## Ru2SnPb3O9 (P4/mmm): density controlled by biaxial strain in the (110) plane

Calculations with PBEsol, carried out in VASP 6.6.1, are used to find the biaxial strain in the (110) plane that brings the density of Ru2SnPb3O9 (P4/mmm) to 9.35 g/cm³, within 0.01 g/cm³. Calculations are available only at the following settings: 0, +0.5, +1 and +1.5 %.

The search begins at 0 %, with a result of 9.51 g/cm³. Given that stretching a crystal usually lowers its density, and that the present result is too high, the search continues with +0.5 %. The value there is 9.45 g/cm³.

The last two runs, joined by a straight line, point to roughly +1.33 %. +1.5 % is the closest setting available and yields 9.35 g/cm³. Here the result is close enough to 9.35 g/cm³ to fall within the tolerance, which ends the search.